# Tuning the volume per atom of KAuS (Cmcm) by strain along [001] under uniaxial stress

For KAuS (Cmcm), the strain along [001] under uniaxial stress is sought that gives a volume per atom of 26.832 Å³, with a tolerance of 0.010 Å³. All runs use PBEsol in VASP. The available settings are limited to -2.4, -1.6, -0.8 and 0 %, and each run uses one of these.

At 0 % the first result is 26.918 Å³. The current result is too high. It is known that stretching a crystal usually gives it more volume, so the search moves to -1.6 %, where the value is 26.745 Å³. Estimate (straight line through the last two runs): about -0.80 %. Next run at -0.8 %, nearest available. Result: 26.833 Å³. This meets the target of 26.832 Å³ within the tolerance, and the search stops here.